**How a crystal with a target formation energy is picked out from crystals that contain tungsten**

The question is which of 13 crystals that contain tungsten has a formation energy of -0.79 eV/atom, within 0.03 eV/atom. It is answered by calculating the formation energy of the candidates one by one, with r2SCAN+D3(BJ) in GPAW. For each candidate, the mean nearest-neighbour distance has been calculated before. The values are as follows.

\begin{tabular}{lrr}
\hline
candidate & structure & mean nearest-neighbour distance (Å) \\
\hline
WAsBr & P6\_3mc & 2.5666 \\
NbWMo2Se8 & Pmm2 & 2.5347 \\
NbW2MoS8 & Pmm2 & 2.4112 \\
ZrWSeS3 & P3m1 & 2.5080 \\
NbW3SeS7 & P3m1 & 2.4301 \\
ReWMoS6 & Cm & 2.3794 \\
WS2 & R3m & 2.4041 \\
WTeSe & P-3m1 & 2.5976 \\
HfWTe2Se2 & P-6m2 & 2.7080 \\
TiWTe2S2 & P3m1 & 2.5281 \\
TaWS4 & P-3m1 & 2.4343 \\
ReWSe2S2 & P3m1 & 2.4348 \\
Nb2WS6 & P-6m2 & 2.4460 \\
\hline
\end{tabular}

The choice of candidates can be guided by earlier results for crystals that contain tungsten. In those, the formation energy was mostly higher when the mean nearest-neighbour distance was larger.

The calculation is first made for HfWTe2Se2, giving -0.56 eV/atom. A smaller mean nearest-neighbour distance should bring the value down, so WTeSe is chosen, with 2.5976 Å. Its result is -0.34 eV/atom. The rule of thumb does not hold for WTeSe: its result has moved away from the target. Other factors besides mean nearest-neighbour distance must play a part, and the search is continued. A smaller mean nearest-neighbour distance should bring the value down, so Nb2WS6 is chosen, with 2.4460 Å. Its result is -1.17 eV/atom. By a linear estimate through the last two points, a mean nearest-neighbour distance of about 2.5154 Å would be needed. Of the candidates not yet calculated, ZrWSeS3 comes nearest, at 2.5080 Å, and its result is -1.18 eV/atom. The result for ZrWSeS3 has moved away from the target, against the rule of thumb. So mean nearest-neighbour distance is not all that counts, and the search is continued. A larger mean nearest-neighbour distance should bring the value up, so WAsBr is chosen, with 2.5666 Å. Its result is -0.11 eV/atom. A straight line through the last two results puts the target at a mean nearest-neighbour distance of about 2.5294 Å. Of the remaining candidates, TiWTe2S2 comes nearest, with 2.5281 Å, and gives -0.78 eV/atom. This result lies within the tolerance, and the search among the crystals is stopped here after six runs.